At which biaxial strain in the (001) plane does the volume per atom of NiRu3 (Pmmm) come to 13.06 Å³, within 0.03 Å³? This is answered with calculations using PBEsol in GPAW 26.7.0. At settings other than -1, 0, +1 and +2 %, no runs could be done.

We start at +1 %, which gives 12.86 Å³.

Up to this point the value was too low. It is known that stretching a crystal usually gives it more volume, so the search moved to +2 % and obtained 13.04 Å³. The difference from the target is within the tolerance, and the search was complete after two runs.